Screening of crystals of space group P-1 by band gap

The task is to identify which of 10 crystals of space group P-1 reaches a band gap of 3.76 eV within 0.20 eV. Calculations with LDA in GPAW 26.7.0 treat one candidate at a time. The following table reports the formation energy of each candidate from earlier calculations.

```
candidate	formation energy (eV/atom)
Si5Pb	0.2024
Al5Cu2	-0.0970
CsZnBP2O8	-2.5127
BeGaAgS3	-0.6521
HfGeSn2O8	-2.4406
CsZnBAs2O8	-1.8867
HfGe2SnO8	-2.4324
Pb2SeS	-0.5633
HfSiGeSnO8	-2.6287
Sc2TaNbO8	-3.5378
```

Among crystals of space group P-1, a higher formation energy mostly goes with a smaller value of band gap, according to earlier results. The search makes use of this. The search starts with CsZnBP2O8, whose band gap comes out as 5.19 eV. The result lies above the target. The search therefore moves to CsZnBAs2O8, whose formation energy is higher at −1.8867 eV/atom, and obtains 3.63 eV. The search ends with CsZnBAs2O8, whose value of 3.63 eV meets the target after two runs.